Which of 11 crystals that contain phosphorus has a minimum direct gap of 2.685 eV, within 0.080 eV? To answer this, the minimum direct gap is calculated for one candidate at a time with LAK in VASP 6.6.1. The calculations start from structures previously relaxed with PBEsol. Listed below is the mean atomic mass of each candidate, known before the search.

| candidate | structure | mean atomic mass (u) |
|---|---|---|
| Ga4As3P | R3m | 66.83 |
| Ga3AsP2 | Imm2 | 57.67 |
| Al7As2P3N2 | Imm2 | 32.83 |
| Na2PS3 | C2/m | 28.86 |
| Ca3BiPO8 | R3m | 37.55 |
| In4As3P | R3m | 89.38 |
| CdAgPO4 | Cmcm | 45.04 |
| Al4As3P | R3m | 45.46 |
| AlIn2AsP2 | P3m1 | 65.58 |
| Al2In5As6P | Imm2 | 79.18 |
| Ga2In3AsP4 | Imm2 | 68.27 |

Previous results show a trend within crystals that contain phosphorus: a higher mean atomic mass mostly goes with a smaller minimum direct gap. The search uses this to choose. Calculation begins with Na2PS3, which gives 3.696 eV. Since the result exceeds the target, the next candidate is Al4As3P, with a higher mean atomic mass of 45.46 u. Its result is 2.900 eV. This is too high, so a crystal with a higher mean atomic mass comes next: Ga3AsP2, whose mean atomic mass is 57.67 u. It gives 2.394 eV. The search ended without a match. Based on the results gathered and the rule that guided the search, the wanted crystal was expected to have a mean atomic mass between 45.46 u and 57.67 u, yet none of the untried candidates fell within that range. The closest result was that of Al4As3P, at 2.900 eV.